Finding the strain along [001] under uniaxial stress that gives V4CN3 (Pm-3m) a target mean nearest-neighbour distance

The target is a mean nearest-neighbour distance of 1.98 Å for V4CN3 (Pm-3m), with a tolerance of 0.01 Å. We vary the strain along [001] under uniaxial stress and compute each setting with r2SCAN in VASP 6.6.1. Runs are possible only at -3.6, -2.4, -1.2 and 0 %, and the search therefore stays within this set.

Starting at 0 %, we find 2.06 Å.

The current value is too high. Since stretching a crystal usually moves its atoms apart, the search moves to −2.4 %, which gives 2.01 Å.

A linear estimate from the last two runs places the target near −3.8 %. We run at −3.6 %, the closest setting available, and obtain 1.98 Å.

The result meets the target of 1.98 Å within the tolerance, so the search stops here.